Picking one of the crystals of four elements by its effective electron mass

The question was which of 12 crystals of four elements had an effective electron mass of 1.427 mₑ, within 0.010 mₑ. We calculated the effective electron mass one candidate at a time, with vdW-DF in SIESTA. The geometries came from an earlier relaxation with PBE. Earlier work had computed the minimum direct gap for all candidates. The values follow.

```
candidate   structure  minimum direct gap (eV)
YSc2AlN4       I4/mmm                     0.50
ZrSn2Pb3O9       Pmm2                     1.68
MgCdGe2O6          R3                     2.44
Sc2AlIn3N6       P2/m                     0.99
LiTa2AgO6        Cmmm                     1.70
AlInCdO4         Imma                     1.58
YScBi2O6         P3m1                     2.05
NaAgGeO3         Pmm2                     0.75
La2YScO6         P3m1                     3.66
CuAgHgI4         P222                     0.79
Sr2ZrPbO6        Amm2                     1.01
SnPb4SeS4        I4mm                     0.55
```

The choice followed earlier results for crystals of four elements. In these, the effective electron mass was mostly larger where the minimum direct gap was larger.

NaAgGeO3 was calculated first. The effective electron mass was 0.333 mₑ.

The result was below the target. We chose La2YScO6, whose minimum direct gap was larger at 3.66 eV. It gave 1.425 mₑ.

This was the one. It met the target of 1.427 mₑ, and the search ended after two runs.